Goal: among 14 crystals of space group R-3m, find one with a band gap of 8.528 eV (tolerance 0.080 eV). Each candidate is calculated separately in VASP 6.6.1 at the HSE06 level. Listed here: mean nearest-neighbour distance for every candidate, taken from earlier calculations.

| candidate | mean nearest-neighbour distance (Å) |
|---|---|
| Cs2Sn2O3 | 2.39 |
| Cs2Pb2O3 | 2.47 |
| Sc4CuAg3O8 | 2.04 |
| AlAuS2 | 2.33 |
| ScGaN2 | 2.17 |
| BaGeF6 | 1.93 |
| AlCuS2 | 2.22 |
| LiInS2 | 2.64 |
| Sn2SO3 | 2.17 |
| Sc4Cu3AgO8 | 1.94 |
| ScInS2 | 2.74 |
| BaSrTe2 | 3.41 |
| AuIrS2 | 2.32 |
| AlAgS2 | 2.37 |

Among crystals of space group R-3m, a larger mean nearest-neighbour distance mostly goes with a smaller band gap, according to earlier results. The choice follows this. For Sc4CuAg3O8, taken first, the band gap is 3.432 eV. The result lies below the target. The next candidate therefore has a smaller mean nearest-neighbour distance: BaGeF6, at 1.93 Å, which gives 8.509 eV. It meets the target of 8.528 eV. This is the crystal sought.